### Finding the share of Ge replaced by Si that gives LaNi2Ge2 (Fmmm) a set density

At which share of Ge replaced by Si would the density of LaNi2Ge2 (Fmmm) come to 7.3 g/cm³, within 0.1 g/cm³? We answered this with PET-OMat-S runs in UPET. Runs were possible only at 0, 25, 50, 75 and 100 %.

The search began at 50 %, with a result of 7.0 g/cm³. The value was below the target, and the direction was not yet known, so we tried 0 % next. This gave 7.6 g/cm³.

Following a straight line through the previous two runs to about 25 %, we ran at the nearest setting, 25 %, and obtained 7.3 g/cm³. The value was within the tolerance, which ended the search.